Sought here is the thickness of a film with (110) faces that gives MgO (zinc blende) a band gap of 3.491 eV within 0.006 eV. The values come from r2SCAN in VASP 6.6.1. Runs are possible only at 6.5, 11.4, 16.3 and 21.2 Å.

First run: 16.3 Å, giving 3.590 eV. With the value above target and no direction yet known, a run at 21.2 Å follows and yields 3.612 eV. Since the last step moved away from the target, the next run is at 11.4 Å on the other side, giving 3.527 eV. Since the last step fell short, the next run goes further, to 6.5 Å, and gives 3.487 eV. This falls within the tolerance, so the search for 3.491 eV ends with four runs.